Using GPAW with PBE+D3(BJ), I determine at which biaxial strain in the (0001) plane the density of AlB5N6 (P-62m) is 2.291 g/cm³, to within 0.010 g/cm³. My calculations are restricted to the settings 0, +1.5, +3 and +4.5 %, so I cannot evaluate any value in between.

The first run, at 0 %, gives 2.425 g/cm³. The last run left the value too high. Given that stretching a crystal usually lowers its density, the next setting should be +1.5 %. With it I get 2.354 g/cm³.

Drawing a straight line through the last two runs puts the target at roughly +2.8 %. I take +3 %, the nearest available, and get 2.288 g/cm³. That meets the target of 2.291 g/cm³ within the tolerance, and the search ends after three runs.